Among 10 crystals that contain arsenic, the aim was an entropy at 298 K of 24.61 J/(K·mol of atoms) to within 0.80 J/(K·mol of atoms). Each candidate was calculated in turn with PBEsol in VASP.

For guidance, the mean atomic mass was already available for every candidate, as listed.

| candidate | structure | mean atomic mass (u) |
|---|---|---|
| In3SbAsP | Cm | 95.4 |
| Al4AsP3 | P-43m | 34.5 |
| InAs | zinc blende | 94.9 |
| B4As3N | P-43m | 35.3 |
| Al2AsP | P3m1 | 40.0 |
| GaB3As4 | P-43m | 50.2 |
| IrAsSe | P2_13 | 115.4 |
| Ga2AsN | P-4m2 | 57.1 |
| Ba2Mg4Sb3As | Cm | 81.2 |
| RuAsS | P2_1/c | 69.4 |

Among crystals that contain arsenic, earlier results had shown that the entropy at 298 K was mostly higher where the mean atomic mass was higher. We used this to pick candidates. The search began with Al4AsP3, at 22.83 J/(K·mol of atoms). This was too low, so the next candidate had a higher mean atomic mass: Al2AsP, at 40.0 u. It gave 24.72 J/(K·mol of atoms). That matched the target of 24.61 J/(K·mol of atoms), so the search stopped after two runs.